**Looking for the biaxial strain in the (0001) plane that gives BaAlSi (P-6m2) the wanted density**

At which biaxial strain in the (0001) plane does the density of BaAlSi (P-6m2) come to 3.889 g/cm³, give or take 0.004 g/cm³? We answer this with r2SCAN runs in GPAW. The available settings are limited to -1.5, -1, -0.5 and 0 %, and the answer must be sought among these.

We started at 0 % and got 3.800 g/cm³. The value so far is too low. Since stretching a crystal usually lowers its density, the next run uses -1 %, which gives 3.857 g/cm³. Drawing a straight line through the last two points puts the target near -1.56 %. So next is -1.5 %: 3.887 g/cm³. That is within the tolerance, so the search stops here after three runs.